# A prescribed lattice parameter a for Sb (R-3m) and the pressure required to reach it

It is asked at which pressure the lattice parameter a of Sb (R-3m) reaches 4.269 Å, within 0.002 Å. The question is answered by calculations with PET-MAD-S 1.6 in UPET. The settings open to calculation are restricted to 0, 0.5, 1 and 2 GPa.

At 0 GPa, the first run yields 4.311 Å. The value obtained so far is too high. Since pressure usually shortens the lattice parameters, the next run is made at 1 GPa, which gives 4.289 Å. A straight line through the last two runs reaches the target at about 1.91 GPa. The nearest available setting is 2 GPa, which gives 4.268 Å. The deviation from the target of 4.269 Å is within the tolerance, so the search stops here, after three runs in all.